### Finding the biaxial strain in the (001) plane that gives Mg3ZnO4 (C2/m) a target band gap

At which biaxial strain in the (001) plane does the band gap of Mg3ZnO4 (C2/m) come to 2.916 eV, within 0.009 eV? To answer this, PBE calculations are run in VASP at several settings. The set of settings for which runs can be carried out is fixed to 0, +0.5, +1 and +1.5 %.

At 0 %, the first calculation gives 3.047 eV. With the first run at the edge of the available settings already too high, the search can only continue in one direction. It proceeds to +0.5 %, where the result is 2.982 eV. A linear estimate from the last two results places the target near +1.01 %. The next run is therefore at +1 %, the closest setting available, and it gives 2.919 eV. That is close enough to the target of 2.916 eV, and the search stops after three runs.

The table below lists every run described above, in the order in which it was made.

```
strain (%)	band gap (eV)
0	3.047
0.5	2.982
1	2.919
```